**Crystals that contain vanadium screened for minimum direct gap**

To identify a crystal with a minimum direct gap of 1.866 eV (tolerance 0.100 eV) among 9 crystals that contain vanadium, candidates were calculated sequentially with G0W0@PBE in VASP. All calculations used geometries relaxed beforehand with r2SCAN. The following table lists the candidates with their mean atomic masses, which are known beforehand.

```
candidate     structure  mean atomic mass (u)
VFeBi      half-Heusler                 105.3
V2Zn2O7            C2/m                  31.3
TaVO5                Pm                  44.6
VTl3Se4           I-43m                 122.5
YVNi2Sn2            R3m                  82.4
Na3VSe4           I-43m                  54.5
Rb2NbVO6          Fm-3m                  41.1
LiLaV2O7          I-4m2                  32.7
V2Cd2O7            C2/m                  39.9
```

The selection uses a trend from earlier results for crystals that contain vanadium: where the mean atomic mass is higher, the minimum direct gap is mostly smaller.

Starting with V2Cd2O7, the result is 4.538 eV. Above target. Next is VFeBi, with a higher mean atomic mass (105.3 u). Result: 0.929 eV. Fitting a straight line to the last two points, the target corresponds to a mean atomic mass near 88.3 u. YVNi2Sn2, at 82.4 u, is the nearest candidate left and yields 1.026 eV. Since the value is below the target, Na3VSe4 is chosen next for its lower mean atomic mass of 54.5 u. It yields 1.842 eV. The crystal therefore matches the target, and no further candidates are needed.